We search 9 crystals with the wurtzite structure for a lattice parameter a of 4.018 Å, allowing a deviation of 0.060 Å. The calculations, one candidate at a time, use PW91 in Quantum ESPRESSO.

We can use the mean atomic mass, which is already known for all candidates, and which the table below lists.

```
candidate,mean atomic mass (u)
AlN,20.5
CdTe,120.0
GaSb,95.7
InSb,118.3
AlSb,74.4
InN,64.4
GaN,41.9
BAs,42.9
AlAs,51.0
```

The choice of candidates is guided by earlier results for crystals with the wurtzite structure, in which a higher mean atomic mass mostly comes with a larger lattice parameter a. As a first candidate we take AlSb, which gives 4.384 Å. The result lies above the target. Following the rule of thumb, we pick a crystal whose mean atomic mass is lower, namely AlAs (51.0 u), and obtain 4.042 Å. This is the crystal we wanted, found after two runs.